On the pressure required for a given band gap of AlBN2 (Amm2)

The aim is to find the pressure at which the band gap of AlBN2 (Amm2) equals 2.088 eV, within a tolerance of 0.010 eV. The calculations use vdW-DF-cx in SIESTA. The set of settings at which calculations were possible is limited to 0, 1, 2 and 4 GPa.

Calculated at 0 GPa, the value is 2.196 eV. A value that is too high at an extreme setting leaves only one direction open. Accordingly, 1 GPa was examined next, and it gave 2.082 eV. This lies within the tolerance around the target of 2.088 eV, and the search ends after two runs. Interpolating between the calculated points, a value of exactly 2.088 eV would correspond to roughly 0.95 GPa.